### Search among crystals of space group P-3m1 that contain tellurium for a wanted minimum direct gap

Calculations with LDA in SIESTA were run one candidate at a time to find which of 12 crystals of space group P-3m1 that contain tellurium had a minimum direct gap of 0.6 eV, within 0.1 eV. For each candidate, the mean nearest-neighbour distance was available from previous calculations. These values are listed here.

| candidate | mean nearest-neighbour distance (Å) |
|---|---|
| Ge3Te2Se | 2.890 |
| GeBi2Sb2Te7 | 3.035 |
| Sc2Ge2Te5 | 2.877 |
| MoTeSe | 2.597 |
| BTe | 1.992 |
| Mg2In2Te2S3 | 2.558 |
| GeBi4Te7 | 3.050 |
| Mg2Al2Te2S3 | 2.420 |
| Y2Ge2Te5 | 2.950 |
| WTeSe | 2.601 |
| Mg2Sc2Te2S3 | 2.526 |
| Sc4GeTe7 | 2.849 |

The choice of the next candidate followed earlier results for crystals of space group P-3m1 that contain tellurium, in which a larger mean nearest-neighbour distance was mostly accompanied by a smaller minimum direct gap.

The search began with Mg2Sc2Te2S3. Its minimum direct gap was calculated as 1.7 eV. That was too high, so a crystal with a larger mean nearest-neighbour distance came next: Ge3Te2Se, whose mean nearest-neighbour distance was 2.890 Å. It gave 0.3 eV. A linear estimate based on the last two results gave a mean nearest-neighbour distance of about 2.812 Å. Sc4GeTe7, with 2.849 Å, came nearest of the candidates left and gave 0.9 eV. With the result too high, we chose Sc2Ge2Te5, whose mean nearest-neighbour distance of 2.877 Å was larger. Its calculation gave 0.6 eV. With this result close enough to 0.6 eV, the search among the crystals was complete.